# Screening of crystals of space group I-4m2 that contain oxygen for a chosen density

Among 13 crystals of space group I-4m2 that contain oxygen, one with a density of 5.67 g/cm³ to within 0.20 g/cm³ was sought. Candidates were calculated one at a time with MACE-MPA-0 in MACE 0.3.16. The mean atomic mass is already known for every candidate and is listed below.

```
candidate,mean atomic mass (u)
ZrSi2SnO8,32.8
NaLiLu2O4,55.5
TiCu2PbO4,55.8
Li2LaNdO4,45.1
Zn2SnO3,49.6
Hf2TiNbO8,52.1
Hf2SiSnO8,52.6
TaSi2BiO8,47.8
GeO2,34.9
CsKINO8,36.7
Lu2TaNbO8,62.6
ZrHfO4,55.6
Li2TiPbO4,41.6
```

Earlier results for crystals of space group I-4m2 that contain oxygen show that those with a higher mean atomic mass mostly have a higher density. This trend guided the choice of candidates.

The first candidate is Hf2TiNbO8, with a calculated density of 8.24 g/cm³. Too high. A crystal with a lower mean atomic mass is chosen, CsKINO8 (36.7 u), and gives 2.94 g/cm³. A linear estimate from the last two results places the target near a mean atomic mass of 44.6 u, so Li2LaNdO4, at 45.1 u the closest among those left, is calculated next. It yields 4.83 g/cm³. A straight line through the last two results puts the target at a mean atomic mass of about 48.8 u. Of the remaining candidates, Zn2SnO3 comes nearest (49.6 u) and gives 5.70 g/cm³. Because this result lies within the tolerance, this crystal is the one sought, identified after four runs.